The aim was to find the biaxial strain in the (001) plane at which the Fermi velocity of Al3Co (P4/mmm) reached 5.603 ×10⁵ m/s, within 0.030 ×10⁵ m/s. Each run was an LDA calculation in CP2K. Only 0, +0.8, +1.6 and +2.4 % were available as settings for the runs.

The first run, at +2.4 %, gave 5.227 ×10⁵ m/s. Starting from an extreme setting gave a value that was too low. With every remaining setting on one side, +1.6 % was tried next, and the result was 5.406 ×10⁵ m/s.

A linear estimate from the last two runs put the target at about +0.72 %, so the next run was at +0.8 %, the closest setting available. It gave 5.605 ×10⁵ m/s. This met the target within the tolerance. In all, three runs were made.

The following table records every run described above, in order of execution.

| strain (%) | mean Fermi velocity (×10⁵ m/s) |
|---|---|
| 2.4 | 5.227 |
| 1.6 | 5.406 |
| 0.8 | 5.605 |